The aim is to find the pressure at which the mean nearest-neighbour distance of Na2ScBiSb (P4/nmm) reaches 3.0025 Å, to within 0.0030 Å. This is answered with PBEsol calculations in GPAW 26.7.0. The set of permitted settings is limited to 0, 0.5, 1, 1.5 and 2 GPa, and any run must use one of these.

Starting at 0 GPa yields 3.0381 Å.

The value so far is too high. Since pressure usually brings the atoms closer together, the next setting lies on the side this indicates, and 1 GPa gives 3.0078 Å.

Still short of the target, though heading the right way, so the next run goes on to 1.5 GPa. The result is 2.9944 Å.

Linear interpolation between the results for 1 GPa and 1.5 GPa reaches the target of 3.0025 Å at about 1.20 GPa, which is not an available setting. Neither neighbour lies within tolerance, and the nearer result is that of 1 GPa, at 3.0078 Å.